**Finding the right pressure for a chosen volume per atom in AlSb (zinc blende)**

Calculations with r2SCAN, run in GPAW 26.7.0, are used here to find the pressure that brings the volume per atom of AlSb (zinc blende) to 26.3 Å³ within 0.2 Å³. Runs are possible at 0, 2, 4 and 8 GPa, and at no other settings.

Starting at 4 GPa, the calculation gives 27.6 Å³. It is well established that pressure lowers the volume per atom. Given that the current value is too high, 8 GPa is the natural next choice, and it yields 26.3 Å³. This lands close enough to the target of 26.3 Å³, and the search stops there.